The question here is which biaxial strain in the (0001) plane brings the minimum direct gap of Rb2PdC2 (P-3m1) to 1.63 eV, within 0.01 eV. We answer it with r2SCAN calculations in GPAW. For the geometry, an earlier relaxation with PBE was used. Only -1.5, -0.75, 0, +0.75 and +1.5 % are available as settings for the runs.

A first calculation at 0 % yields 1.68 eV.

It is too high so far, but one run alone cannot tell us which way to move. A second run at -0.75 % gives 1.71 eV.

A straight line through the last two runs reaches the target at about +1.25 %. The nearest available setting is +1.5 %, which gives 1.63 eV.

This is close enough to the target of 1.63 eV, and the search stops.